## The biaxial strain in the (0001) plane at which SiO2 (P6_322) reaches a given volume per atom

To find the biaxial strain in the (0001) plane at which SiO2 (P6_322) has a volume per atom of 15.958 Å³ (within 0.060 Å³), calculations were run with PBE using Quantum ESPRESSO. Within this data set, results can only be looked up at -1.2, 0, +1.2 and +2.4 %.

The search starts at +1.2 %, where the result is 16.536 Å³. We know that stretching a crystal usually gives it more volume. With the value so far too high, the next run is placed at 0 %. It gives 16.156 Å³. Moving further in the same direction, the run at -1.2 % gives 15.841 Å³. The results for -1.2 % and 0 % bracket the target of 15.958 Å³. These are neighbouring settings, and neither gives a result inside the tolerance. The best available is -1.2 %, which gives 15.841 Å³. Drawing a straight line between the two results, the target would be reached at about -0.8 %.